Using SIESTA with LDA, we change the strain along [1-100] under uniaxial stress for GeC (R-3m) until its minimum direct gap lies within 0.020 eV of 1.484 eV. Relaxation of the structures had been done earlier, with PBEsol. No setting other than 0, +1, +2 and +3 % can be run.

The run at 0 % comes first and returns 1.797 eV. Since the first run, at an extreme setting, came out too high, the search can only move in one direction. +1 % is next and yields 1.642 eV. A straight line through the last two runs reaches the target near +2.0 %. The nearest available setting is +2 %, which gives 1.480 eV. The result is close enough to 1.484 eV, and the search ends here.